Among 12 crystals that contain titanium, the task is to identify a crystal whose minimum direct gap equals 3.79 eV within 0.09 eV. Each candidate in turn is calculated with PBE in VASP. Earlier calculations give the mean nearest-neighbour distance for each candidate, as shown in the following table.

| candidate | mean nearest-neighbour distance (Å) |
|---|---|
| ZrTiGe2O6 (Fm-3m) | 2.1314 |
| TiGe2SnO6 (R3m) | 1.9623 |
| TiO2 (Pbcn) | 1.8799 |
| Ti3GeO8 (Cmmm) | 1.9395 |
| TiSiO4 (Cc) | 1.6906 |
| TiZnTl2S4 (C2/m) | 2.5905 |
| Sr2Ti3PbO9 (P4/mmm) | 2.1335 |
| Na2TiWO6 (R3) | 1.9748 |
| ZrTiMn2O6 (R3) | 2.0038 |
| LaTiTaO6 (Pna2_1) | 1.9856 |
| ZrTiS4 (P2_1) | 2.4507 |
| BaCaTi2O6 (Imm2) | 2.0159 |

Earlier results suggest a useful rule for crystals that contain titanium: where the mean nearest-neighbour distance is larger, the minimum direct gap is mostly smaller. The search followed this rule in choosing candidates.

For BaCaTi2O6, the first candidate, the minimum direct gap is 2.46 eV. The value falls short of the target, and the search therefore moves to a smaller mean nearest-neighbour distance. For TiO2, with a mean nearest-neighbour distance of 1.8799 Å, the result is 2.62 eV. As this is below the target, the next candidate is TiSiO4, whose mean nearest-neighbour distance of 1.6906 Å is smaller. Its calculation yields 3.85 eV. This value meets the target within the tolerance, so this crystal is the one being looked for.